Using VASP with PBE, we search for the biaxial strain in the (001) plane at which NiIrGe2 (Pmn2_1) reaches a mean nearest-neighbour distance of 2.4302 Å, within 0.0006 Å. Calculations are available only at the following settings: 0, +1, +2 and +3 %.

The search begins at +2 %, where the result is 2.4382 Å.

The value so far is too high. Since stretching a crystal usually moves its atoms apart, the next setting should lie on the side this indicates, so we try 0 %. It gives 2.4302 Å. This is within the tolerance of the target, so the search ends here.